Memo: strain along [001] under uniaxial stress needed to reach a target maximum zone-centre phonon frequency without LO shift for TiO2 (I4_1/amd)

Target: a maximum zone-centre phonon frequency without LO shift of 821.70 cm⁻¹ for TiO2 (I4_1/amd), within 0.70 cm⁻¹. The setting varied is strain along [001] under uniaxial stress, and the maximum zone-centre phonon frequency without LO shift is calculated with Buckingham using LAMMPS. Runs are available only at -2.4, -1.2, 0, +1.2 and +2.4 %.

A first calculation at 0 % returns 825.32 cm⁻¹. That is too high, and one run does not show which way to go. A second run at −2.4 % gives 818.08 cm⁻¹.

Drawing a straight line through the last two results puts the target near −1.2 %. At −1.2 %, the nearest setting available, the result is 821.82 cm⁻¹. This lies within tolerance of the target of 821.70 cm⁻¹, and the search ends after three runs.